### The pressure at which MnNi (Amm2) attains a given maximum atomic spin moment

The question is at which pressure the maximum atomic spin moment of MnNi (Amm2) reaches 2.067 μB, within 0.030 μB. Calculations with PBEsol in VASP provide the answer. Calculations are available only at 0, 5, 10 and 15 GPa, so the search is confined to these settings.

Starting at 5 GPa, the calculation gives 1.857 μB. To learn how the value responds, a second run at 15 GPa follows the first, too low, result. It gives 1.482 μB. According to a linear estimate from the last two runs, the target lies near −0.6 GPa. At 0 GPa, the nearest setting available, the calculation yields 2.074 μB. That result falls within the tolerance, which brought the search to an end.